The question was at which biaxial strain in the (001) plane the mean nearest-neighbour distance of MnSb2S4 (C2/m) reached 2.5020 Å, within 0.0006 Å. We answered it with r2SCAN+rVV10 calculations in VASP 6.6.1. The available settings were -1.5, -0.75, 0, +0.75 and +1.5 %. No others could be used.

The first run was at 0 %. It gave 2.5109 Å. This was too high. With one run only, the direction was unknown. A run at +1.5 % gave 2.5022 Å. That fell within the tolerance. No further run was needed.